This search goes through 11 crystals of space group P3m1 to find one with a density of 10.0 g/cm³, within 0.2 g/cm³. Candidates are calculated one by one with LDA, using SIESTA. We already know the mean atomic mass of each candidate. These values are listed here.

```
candidate,mean atomic mass (u)
InCuPd2,98
ZrSnTeS3,72
PdTeSe,104
SiGe3C2,45
ZrSnSeS3,64
HfMoSi,101
SiGe4Sn3,84
Al5InN6,28
Zn6Se5S,68
ZnCd2Se3,88
Re4Te7Se,143
```

Among crystals of space group P3m1, a higher mean atomic mass mostly goes with a higher density, as earlier results show. We use this to choose among the candidates.

1. We start with PdTeSe, which gives 8.1 g/cm³.
2. The result is below the target. The next choice is a crystal with a higher mean atomic mass: Re4Te7Se, at 143 u. It gives 9.9 g/cm³.

This result is within the tolerance, so this is the crystal being sought.